Finding the biaxial strain in the (001) plane that gives Li2O (antifluorite) a target in-plane stress

We look for the biaxial strain in the (001) plane at which Li2O (antifluorite) has an in-plane stress of -2.9 GPa, within 0.5 GPa, using LDA calculations in VASP. Calculations are available only at the following settings: -2, -1, +1 and +2 %.

A first calculation at +2 % yields 4.7 GPa.

So far the result is too high. It is known that more stretching needs more tensile stress. The search therefore continues with -1 % and obtains -2.6 GPa.

With this value inside the tolerance, no further runs are needed.